**Search among crystals that contain aluminium for a target volume per atom**

For 13 crystals that contain aluminium, the question is which one has a volume per atom of 11.35 Å³ within 0.50 Å³. Runs use PBE with VASP 6.6.1, one crystal at a time.

Candidates listed with their known mean atomic mass:

| candidate | structure | mean atomic mass (u) |
|---|---|---|
| YSc2AlN4 | P4mm | 32.73 |
| Al2FeRu | P4/mmm | 52.72 |
| Y2ScAl2N5 | C2/m | 34.68 |
| AlSn2 | I4/mmm | 88.13 |
| AlGa3SbAs2P | Pm | 67.34 |
| NaAlMo2O8 | P2 | 30.82 |
| Hf8AlGa3 | P422 | 138.67 |
| Al3Ru2W3 | Pmm2 | 104.33 |
| Y3Sc3AlN7 | R3m | 37.62 |
| Y3Al3NiPd2 | P-6 | 68.80 |
| AlB6P7 | R3m | 22.05 |
| TiAlO3 | R3c | 24.57 |
| Li2AlPd | F-43m | 36.82 |

Within crystals that contain aluminium, earlier data link a higher mean atomic mass with a larger volume per atom in most cases. This guides the choice, and the rule is not applied beyond crystals that contain aluminium.

The search begins with Y3Sc3AlN7, whose volume per atom comes out at 12.45 Å³.

Too high: the search moves to a lower mean atomic mass, choosing YSc2AlN4 (32.73 u). The result is 11.94 Å³.

The result exceeds the target. Next is NaAlMo2O8, whose mean atomic mass is lower at 30.82 u, and it gives 11.23 Å³.

This crystal is the one sought, and the search ends after three runs.